The biaxial strain in its plane at which ScBi2SbTe4Se2 (single layer) reaches a given film height

At which biaxial strain in its plane does the film height of ScBi2SbTe4Se2 (single layer) reach 6.788 Å, within 0.030 Å? Calculations with MACE-MPA-0 in MACE answer this. We are restricted to the settings 0, +1.5, +3 and +6 %, since these are the only ones for which calculations can be run.

We begin at 0 % and obtain 7.279 Å. A value that is too high at the very edge of the range leaves only one side to search. Of the settings on that side, +3 % comes next. It gives 7.006 Å. By a linear estimate from the two latest runs the target lies at about +5.4 %, so the next run is made at +6 %, the nearest setting available. It gives 6.777 Å. This is close enough to the target, and no further run is needed.